The question here is which share of Ga replaced by In gives Ga2O3 (R-3c) a mean nearest-neighbour distance of 1.945 Å, within 0.010 Å. I calculated it with PET-MAD-S 1.6+D3(BJ) in UPET. The only settings available for runs are 0, 25, 50, 75 and 100 %.

At 0 % the result is 1.922 Å. The next run uses 25 % and gives 1.946 Å. I chose it because the first run, made at the extreme setting, gave a result that was too low, so only settings on one side were left.

That is within the tolerance, so the search ends here. An interpolation between the runs puts exactly 1.945 Å at about 24.0 %.